For Si2Ge3Sn (C222), the aim is an in-plane stress of -2.129 GPa within 0.200 GPa, reached by varying the biaxial strain in the (001) plane. The runs use GFN1-xTB in tblite 0.8.0. Runs can be carried out at -2, -1, +1 and +2 %, and at no other setting.

A first calculation at +1 % yields 0.960 GPa. Physical reasoning fixes the next step. The present value is too high, and more stretching needs more tensile stress, so the search continues with -2 %, giving -2.043 GPa. The result therefore matches the target of -2.129 GPa within the tolerance, and no further runs are needed.